Among 11 point defects in crystals that contain tin, the aim is to find one with a change in volume per atom of -1.1 %, within 0.1 %, by calculating the change in volume per atom with PBE+D3(BJ) in GPAW for one candidate after another.

The distance to the site's neighbours of each candidate is known from earlier calculations and is listed below.

| candidate | crystal structure | defect | mean distance to neighbours (Å) |
|---|---|---|---|
| Sn2SeS3 | P3m1 | Ti-doped, +1% biaxial strain in the (0001) plane, cell of 24 atoms | 2.51 |
| TiSn2Se6 | P-3m1 | Ga-doped, cell of 36 atoms | 2.61 |
| WSnSeS3 | P3m1 | Bi-doped, −1% biaxial strain in the (0001) plane, cell of 24 atoms | 2.88 |
| ZrSnSe3S | P3m1 | Br-doped, cell of 24 atoms | 2.82 |
| HfSnSe2S2 | P3m1 | Bi-doped, cell of 24 atoms | 2.76 |
| HfSn2SeS5 | P3m1 | 5% Sb | 2.93 |
| BaSnF4 | P4/nmm | Bi-doped, cell of 24 atoms | 2.33 |
| Sn4Se3S5 | Cm | Sb-doped, cell of 24 atoms | 2.99 |
| GeSn3Se8 | P-3m1 | Bi-doped, cell of 36 atoms | 2.86 |
| SnSeS | P3m1 | As-doped, cell of 36 atoms | 2.70 |
| TaSnSe4 | P2/m | Ga-doped, cell of 24 atoms | 2.64 |

Since earlier results for point defects in crystals that contain tin show a larger distance to the site's neighbours mostly going with a larger change in volume per atom, the candidates are chosen accordingly.

The search starts with Br-doped ZrSnSe3S, which gives 0.9 %. That is too high, so a crystal with a smaller distance to the site's neighbours comes next: Ti-doped Sn2SeS3, whose distance to the site's neighbours is 2.51 Å. It gives -1.1 %. The crystal thus meets the target within the tolerance, and the search ended.